It was to be determined which of 8 crystals of space group P3m1 has an elastic constant C44 of 31 GPa within 4 GPa. Candidates were calculated one after the other using UPET at the PET-OMAD-S level.

The mean nearest-neighbour distance of each candidate is known from earlier calculations and is listed below.

| candidate | mean nearest-neighbour distance (Å) |
|---|---|
| AlGa2P3 | 2.357 |
| MgHg3Se2S2 | 2.554 |
| ZrHfTi2Nb2N6 | 2.167 |
| AlIn4BP6 | 2.370 |
| Hf5NbAl2C4 | 2.344 |
| AlGaBN3 | 1.734 |
| SrZnCdAs2 | 2.723 |
| Ga3In2AuBi6 | 2.770 |

The selection is guided by earlier results for crystals of space group P3m1, in which a larger mean nearest-neighbour distance mostly went with a lower elastic constant C44.

The search was started with Hf5NbAl2C4. Its elastic constant C44 was found to be 115 GPa.

A result above the target was obtained, so Ga3In2AuBi6 was selected, having a larger mean nearest-neighbour distance of 2.770 Å. The calculation gave 8 GPa.

A linear estimate from the last two results indicated a mean nearest-neighbour distance of about 2.678 Å. The nearest remaining candidate, SrZnCdAs2 (2.723 Å), yielded 23 GPa.

The value falls short of the target. Accordingly, AlIn4BP6, whose mean nearest-neighbour distance is smaller at 2.370 Å, was calculated next and yielded 29 GPa.

The target of 31 GPa is thus met within the tolerance, and the search is concluded after four runs.